**On locating a prescribed electron affinity among films that contain tellurium**

An electron affinity of 3.92 eV, within 0.03 eV, is to be found among 10 films that contain tellurium. Calculations with rSCAN in VASP 6.6.1 are carried out for one candidate at a time. The geometries had been obtained in advance by relaxation with PBEsol.

For each candidate, the band gap has already been calculated. The values are given below.

```
candidate           crystal structure                    film  band gap (eV)
Ge4SnTe3Se2(010)                   Cm                   8.2 Å          0.739
CdHgTeS(11-20)                      –  8 Å, Te at the surface          1.750
GeSnSb2Te3Se2(010)                 Cm                   5.9 Å          0.842
Ge2SnTe2Se(11-20)                P3m1                   6.3 Å          0.486
Zn2TeS(11-20)                    P3m1                   8.1 Å          2.461
CsInTe3(010)                   P2_1/c                  19.9 Å          1.385
Ge5Te3S2(010)                      Cm                   8.0 Å          0.880
Pb5Te2Se3(100)                   C2/m                  12.7 Å          1.144
Hg3Te2Se(100)                   I-4m2                   4.5 Å          1.233
InTlTe2(101)                   I4/mcm                  10.8 Å          0.783
```

In earlier results for films that contain tellurium, the electron affinity mostly falls as the band gap rises, a larger band gap going with a smaller electron affinity. This trend guides the selection. A value of 4.10 eV results for InTlTe2(101), the first candidate. A crystal with a larger band gap is needed because the last value is too high. The choice falls on Hg3Te2Se(100) (band gap 1.233 eV), which gives 4.03 eV. A straight line through the last two points meets the target at a band gap of about 1.940 eV. The candidate nearest to this among those left is CdHgTeS(11-20) (1.750 eV), which gives 3.96 eV. Since the value exceeds the target, a candidate with a larger band gap is chosen, namely Zn2TeS(11-20) (2.461 eV). The calculation yields 3.30 eV. The search closes without a crystal being identified. From the values computed so far and from the guiding rule, a band gap between 1.750 eV and 2.461 eV is indicated for the sought crystal. No candidate that remains untried lies within this range. The nearest value, 3.96 eV, was found for CdHgTeS(11-20).